A target minimum direct gap among sheets that contain sulfur

Among 13 sheets that contain sulfur, we look for one with a minimum direct gap of 1.66 eV, to within 0.06 eV. Candidates are calculated one after another with rev-vdW-DF2 in VASP. From earlier calculations, the mean nearest-neighbour distance of every candidate is known. The values are:

```
candidate            form  mean nearest-neighbour distance (Å)
Pt3Se4S2         2 layers                               2.4549
Ge6Sn2Se5S3  single layer                               2.5325
GaSBr        single layer                               2.4644
Cu2WS4           4 layers                               2.2665
Bi2Sb2Te5S   single layer                               2.9890
MgSnP2S6         2 layers                               2.1933
ZnPS3            2 layers                               2.1469
Al8Te2Se3S3      2 layers                               2.4428
MoS2             5 layers                               2.4091
Sn2Se3S          3 layers                               2.6765
Ge5Sn3Se5S3  single layer                               2.5595
CdSnSeS      single layer                               2.6152
BiSb3Te3S3   single layer                               2.8423
```

Earlier results for sheets that contain sulfur show that those with a larger mean nearest-neighbour distance mostly have a smaller minimum direct gap. This guides the choice of the next candidate.

CdSnSeS is calculated first and gives 0.99 eV. To raise the result, Cu2WS4 is taken next, with a smaller mean nearest-neighbour distance of 2.2665 Å. It gives 1.84 eV. Linear estimate: mean nearest-neighbour distance about 2.3403 Å. Nearest remaining candidate: MoS2, 2.4091 Å. Result: 1.69 eV. This crystal meets the target 1.66 eV within the tolerance, so it is the one sought. The search ends after three runs.